The task is to find the biaxial strain in the (001) plane that brings the strain normal to the plane of Y6ScGaN8 (P2/m) to 1.49 %, within 0.20 %. Each run uses PBEsol in VASP 6.6.1. Only the settings -3, -1.5, +1.5 and +3 % are available for this search.

The first run, at +1.5 %, gives -0.80 %.

The current value is too low. It is known that a crystal that is stretched in a plane usually gets thinner across it. This points the search to -1.5 %, and the run there gives 0.80 %.

The last two runs, joined by a straight line, point to about -2.8 %. The search takes -3 %, the nearest available, and obtains 1.61 %.

This result is close enough to 1.49 %, and the search ends after three runs.